Using PBE in VASP 6.6.1, we calculate the volume per atom of 14 crystals of the CdI2 type one by one until we find a volume per atom of 71.72 Å³ within 0.90 Å³. As a guide we use the mean atomic mass, known for all candidates and listed below.

```
candidate,mean atomic mass (u)
Ir2O,133
CrO2,28
PtH2,66
Ba2W,153
ReSb2,143
Pr2B,98
AsTe2,110
Cs2Au,154
WSb2,142
ReP2,83
WSe2,114
WMo2,125
Cd2Te,117
Ge2Sb,89
```

Previous results for crystals of the CdI2 type indicate that the volume per atom is mostly larger when the mean atomic mass is higher. That helps us choose among the candidates. The first calculation, for Cd2Te, gives 28.58 Å³. The result is below target, so Cs2Au, with a higher mean atomic mass of 154 u, is next. It gives 72.21 Å³. We have found the crystal we were looking for, after two runs.